This section describes a search for the biaxial strain in the (001) plane at which the calculated in-plane stress of NbWSi2Ge2 (Cm) equals 5.124 GPa within 0.700 GPa. All runs used PBEsol as implemented in VASP. Runs are available at -2, -1, +1 and +2 % and at no other settings.

We began at +1 %, which yields 3.762 GPa. Given that more stretching needs more tensile stress, and that the value found so far is too low, the search continues at +2 %. The result there is 7.276 GPa. Settings +1 % and +2 % are adjacent among those available, and the target of 5.124 GPa lies between their results, yet neither result falls within the tolerance. The closer of the two is +1 %, with 3.762 GPa. A linear interpolation between the two results reaches the target at about +1.4 %.